The question is at which pressure the lattice parameter a of GaAs (wurtzite) reaches 4.047 Å, within 0.002 Å. Calculations with PBE in VASP 6.6.1 are used to answer it. Calculations could be carried out only at the following settings: 0, 0.5, 1 and 2 GPa.

Starting at 0 GPa, the calculation yielded 4.052 Å. Since the value so far is too high and pressure usually shortens the lattice parameters, the search continued with 1 GPa. This run gave 4.030 Å. Since the results at 0 GPa and 1 GPa bracket the target, 0.5 GPa was chosen next. The result was 4.040 Å. No available setting gives a result within the tolerance. The two settings on either side of the target of 4.047 Å are 0 GPa and 0.5 GPa, and the closer of them is 0 GPa, which gave 4.052 Å. Linear interpolation between their results indicates a setting of about 0.21 GPa.